The question considered here is which of 13 crystals that contain titanium reaches a minimum direct gap of 1.654 eV to within 0.080 eV. Calculations in GPAW with LDA address it, candidate by candidate.

Earlier calculations provide the formation energy for every candidate. These values are collected below.

| candidate | formation energy (eV/atom) |
|---|---|
| TiSiO4 (Cmmm) | -3.173 |
| ZrTiPb2O6 (R3m) | -2.711 |
| TiPtSn (half-Heusler) | -0.867 |
| SrCaTi2O6 (Imm2) | -3.521 |
| Zr3TiO8 (Pmm2) | -3.703 |
| TiO2 (fluorite) | -3.177 |
| Ba2ZrTiO6 (Fm-3m) | -3.586 |
| HfTiO4 (P-4m2) | -3.537 |
| TiGe2O6 (C222) | -2.244 |
| TiPtSi (half-Heusler) | -0.978 |
| TiO2 (P3_121) | -3.183 |
| TiPtGe (half-Heusler) | -0.902 |
| TiRhSb (half-Heusler) | -0.857 |

Among crystals that contain titanium, a higher formation energy has generally been found to accompany a smaller minimum direct gap in earlier results. The selection of candidates is guided accordingly.

Starting with TiPtGe, the calculated minimum direct gap is 1.811 eV. This value is too high, so a crystal with a higher formation energy is considered next: TiRhSb, whose formation energy is -0.857 eV/atom. It gives 1.699 eV. As this value is within the tolerance of the target, the search is concluded, and this crystal is the one sought.